**Finding a wanted density within crystals of space group Cmcm**

Which of 12 crystals of space group Cmcm has a density of 5.98 g/cm³, within 0.40 g/cm³? To answer this, r2SCAN calculations in VASP were run for one candidate at a time. The table below gives the known mean atomic mass of every candidate.

```
candidate  mean atomic mass (u)
Ta3N5                      76.6
K                          39.1
SrSi                       57.9
Cu                         63.5
MgSi                       26.2
TiSi2                      34.7
ScAl                       36.0
YAu                       142.9
AgCl                       71.7
Na                         23.0
Ca                         40.1
PbS                       119.6
```

The choice of candidates followed a trend seen in earlier results for crystals of space group Cmcm: where the mean atomic mass was higher, the density was mostly higher as well. First, SrSi was calculated. Its density came out as 3.47 g/cm³. Below target, so the search moved to a higher mean atomic mass: AgCl (71.7 u) gave 5.83 g/cm³. With this result inside the tolerance, the crystal was identified and no further candidates were examined. The search used two runs.